The goal is the biaxial strain in the (111) plane that brings the volume per atom of MgCr4NiO8 (F-43m) to 10.54 Å³, within 0.02 Å³. We calculate with rigid-ion Morse in LAMMPS. Runs exist only at the following settings: 0, +1.2, +2.4 and +3.6 %.

The search begins at +1.2 %, which gives 10.67 Å³.

The value so far is too high. Since stretching a crystal usually gives it more volume, the search moves to 0 %, which gives 10.53 Å³. That matches the target of 10.54 Å³ within the tolerance, and the search ends after two runs.